For CeTe (rock salt), the aim is to find the biaxial strain in the (001) plane at which the density of states near the Fermi level comes to 3.707 states/eV per atom within 0.020 states/eV per atom. Calculations with PBEsol, carried out in VASP 6.6.1, settle the matter. The calculations, however, can be carried out only at the settings -1.5, -0.75, 0 and +0.75 %, and the answer must therefore be sought among these values.

The search opens with a run at 0 %, which gives 3.831 states/eV per atom. The result exceeds the target. With only one run it is not yet known which way the setting should change, so a second run follows at −0.75 %, and it yields 3.713 states/eV per atom. With this value inside the tolerance, the search comes to an end.